## Search among crystals that contain tin for a specified shear modulus

This search concerns 13 crystals that contain tin, of which one with a shear modulus within 2.00 GPa of 71.92 GPa is to be found. Each candidate is evaluated separately in SevenNet 0.13.0 with SevenNet-0. The following values of mean nearest-neighbour distance were taken from earlier calculations on the candidates.

| candidate | mean nearest-neighbour distance (Å) |
|---|---|
| FePdSnPb3 (C2) | 2.900 |
| MgZnGeSnO6 (R3) | 1.975 |
| ZrSi4Ge4SnC2 (Pmm2) | 2.208 |
| SiGe2SnO8 (Cmmm) | 1.878 |
| Ba2RuSnO6 (Fm-3m) | 2.227 |
| MgSn4Se2S3 (Cm) | 2.730 |
| MgAuSn (P6_3mc) | 2.802 |
| Ba3Sn2O7 (I4/mmm) | 2.266 |
| VSn3O8 (Immm) | 2.016 |
| CdSn2Pb3Te6 (Cmmm) | 3.142 |
| Hf2TiSnO8 (P2) | 1.995 |
| BaRu2SnO6 (Imm2) | 2.087 |
| Mg5Sn2O7 (C2/m) | 2.067 |

In earlier results for crystals that contain tin, the mean nearest-neighbour distance and the shear modulus mostly move in opposite directions: a larger mean nearest-neighbour distance goes with a lower shear modulus. This trend is used in selecting the next candidate. The search begins with MgSn4Se2S3, giving 18.46 GPa. To bring the value up, the next pick had a smaller mean nearest-neighbour distance. It was Hf2TiSnO8, whose mean nearest-neighbour distance was 1.995 Å, and the result was 72.82 GPa. With this result inside the tolerance, the search among the crystals was concluded after two runs.